The aim is to find, among 14 crystals with the zinc-blende structure, one with a cohesive energy of 4.625 eV/atom to within 0.090 eV/atom. Each candidate is calculated in turn with AFQMC in the unnamed code. All crystals entered the calculations in structures previously relaxed with r2SCAN.

For every candidate, the mean atomic mass is known beforehand and given below.

```
candidate  mean atomic mass (u)
GaN                       41.87
MgSe                      51.64
AlP                       28.98
AlAs                      50.95
ZnTe                      96.49
GaP                       50.35
BP                        20.89
InP                       72.90
BAs                       42.87
GaAs                      72.32
CaSe                      59.52
AlN                       20.49
AlSb                      74.37
GaSb                      95.74
```

Earlier results for crystals with the zinc-blende structure show that those with a higher mean atomic mass mostly have a lower cohesive energy. This guides the choice of candidates. The first candidate is AlN, and its cohesive energy comes out as 5.799 eV/atom. The result exceeds the target. We move to a higher mean atomic mass and take MgSe (51.64 u), which yields 3.588 eV/atom. Linear estimate from the last two results: a mean atomic mass of about 37.03 u. The nearest remaining candidate, GaN at 41.87 u, gives 4.576 eV/atom. This is within the tolerance, so this crystal is the one sought.